I looked for a crystal among 10 crystals of space group C2/c that contain oxygen with a formation energy of -3.352 eV/atom, within 0.080 eV/atom, calculating the formation energy for one candidate at a time with PBE in CP2K. Each candidate's volume per atom was already available from earlier calculations. I list them here.

```
candidate  volume per atom (Å³)
NaLiV2O6                 14.291
ScCuSi2O6                14.393
GaCuSi2O6                14.078
Al2Ge2O7                 11.931
InCuSi2O6                14.870
ScTaO4                   11.208
LaTaO4                   14.089
Cs4SnO4                  27.771
YTaO4                    12.443
NaBiO2                   16.160
```

I picked the next candidate using a trend seen in earlier results for crystals of space group C2/c that contain oxygen, where those with a larger volume per atom mostly also have a higher formation energy.

1. For the first candidate, LaTaO4, the calculation gives -3.264 eV/atom.
2. Because this is too high, I picked YTaO4 next, with a smaller volume per atom (12.443 Å³). The calculation yields -3.320 eV/atom.

The calculation for YTaO4 gives -3.320 eV/atom, which meets the target of -3.352 eV/atom.